Finding the share of Pt replaced by Au that gives Pt (fcc) the wanted mean nearest-neighbour distance

Using SevenNet-l3i5 in SevenNet, I searched for the share of Pt replaced by Au at which the mean nearest-neighbour distance of Pt (fcc) equals 2.8154 Å, within a tolerance of 0.0060 Å. The calculations can only be carried out at 0, 12.5, 50, 75 and 100 %, so the answer is limited to these settings.

The first run, at 100 %, gave 2.9488 Å.

With the extreme setting of the first run giving too high a result, every remaining candidate lay on a single side of it. Of these, 75 % was tried next, and the calculation returned 2.9051 Å.

A linear estimate based on the last two runs gives about 24 %, so I took the nearest available setting, 12.5 %. It gave 2.8262 Å.

The last two runs, joined by a straight line, suggest about 4 %. At 0 %, the nearest setting available, the result was 2.8122 Å.

With this result the target is met within the tolerance, after four runs.

For completeness, the table below gives every run, in the order in which it was carried out.

| share replaced (%) | mean nearest-neighbour distance (Å) |
|---|---|
| 100 | 2.9488 |
| 75 | 2.9051 |
| 12.5 | 2.8262 |
| 0 | 2.8122 |